## Biaxial strain in the (100) plane needed for BaZr2PbO6 (Pmm2) to reach a target volume per atom

The objective was a volume per atom of 15.49 Å³ (tolerance 0.06 Å³) for BaZr2PbO6 (Pmm2), adjusted through the biaxial strain in the (100) plane. Runs were done in MACE 0.3.16 with MACE-MPA-0. Runs were restricted to -1.5, 0, +1.5 and +3 %.

The first run, at +3 %, gave 15.95 Å³. It was known that stretching a crystal usually gives it more volume. As the current value was too high, the search moved to 0 %, which gave 15.35 Å³.

Since the results at 0 % and +3 % bracketed the target, the next run was at +1.5 %, between them. This gave 15.65 Å³. Between the neighbouring settings 0 % and +1.5 % the result crossed 15.49 Å³, but no available setting came within the tolerance. The best result was 15.35 Å³, from 0 %. A linear estimate placed the crossing near +0.7 %.